## Tuning the band gap of GeS2 (P4_2/nmc) through the number of layers

The aim of this part of the work was to locate the number of layers for which the band gap of GeS2 (P4_2/nmc) equals 1.407 eV within a tolerance of 0.020 eV. The calculations were carried out with PBE+D3(BJ) in PySCF. Since runs are possible only at 1, 2, 3 and 4 layers, the answer is restricted to these values.

We began at 2 layers, where the calculation yields 1.225 eV. This value is too low, and since a single run does not show in which direction to proceed, a second calculation was performed at 4 layers, giving 1.091 eV.

The previous step took the value further from the target, and the next calculation was therefore made at 1 layer, on the other side. It yields 1.415 eV. This value lies within the tolerance, so the search was complete after three runs.

The following table reports each of these runs in turn, following the order in which they were performed.

| layers | band gap (eV) |
|---|---|
| 2 | 1.225 |
| 4 | 1.091 |
| 1 | 1.415 |